For GaP (zinc blende), the pressure is sought that gives a volume per atom of 20.06 Å³ to within 0.02 Å³. Each setting is evaluated with PBEsol in VASP. Runs can be carried out at 0, 0.5, 1 and 1.5 GPa, and at no other settings.

A first calculation is made at 1 GPa and gives 19.84 Å³.

It is known that pressure lowers the volume per atom. With the current value too low, the search therefore continues at 0.5 GPa, where the result is 19.96 Å³.

Drawing a straight line through the two most recent results puts the target near 0.08 GPa. The closest setting that can be used, 0 GPa, yields 20.07 Å³.

That value is acceptable, and the search is complete.